Here is a search problem. Which of these 11 crystals that contain oxygen has a minimum direct gap of 7.2 eV to within 0.2 eV? We answer it with VASP 6.6.1 at the r2SCAN+D3(BJ) level, one candidate after another. Before these calculations, the crystal structures had been relaxed with PBEsol. The table below gives the mean atomic mass of each candidate, which is known beforehand.

| candidate | mean atomic mass (u) |
|---|---|
| MgO (wurtzite) | 20.15 |
| KSbO3 (R-3) | 41.77 |
| SnO2 (P6_422) | 50.24 |
| SiO2 (P6_422) | 20.03 |
| SiGeO4 (P6_3mc) | 27.45 |
| GeO2 (P6_422) | 34.88 |
| CO2 (P6_422) | 14.67 |
| AlInCu2O4 (C2/m) | 41.61 |
| MgZnCdO3 (Cm) | 41.68 |
| SrCaSn2O6 (P4/mmm) | 46.11 |
| K2Na2I2O (I4/mmm) | 56.28 |

Among crystals that contain oxygen, a higher mean atomic mass has mostly gone with a smaller minimum direct gap in earlier results, which tells us where to look.

Our first calculation is for SnO2, and it gives a minimum direct gap of 2.7 eV.

Since the result is too low, CO2 comes next. Its mean atomic mass of 14.67 u is lower. The calculation gives 7.1 eV.

That meets the target: CO2 gives 7.1 eV, close enough to 7.2 eV. The search took two runs.